The search concerns BaClF (P4/nmm): which pressure gives a lattice parameter a of 4.3860 Å, within 0.0030 Å? It is carried out with r2SCAN in VASP. Only the settings 0, 0.5, 1 and 2 GPa can be used for runs.

First, 0 GPa is tried, giving 4.4001 Å. So far the result is too high. It is known that pressure usually shortens the lattice parameters. The next setting was therefore 1 GPa, which gave 4.3707 Å. A straight line through the last two runs reaches the target at about 0.48 GPa. The nearest available setting, 0.5 GPa, gives 4.3852 Å. The target is reached within the tolerance, and the search is stopped.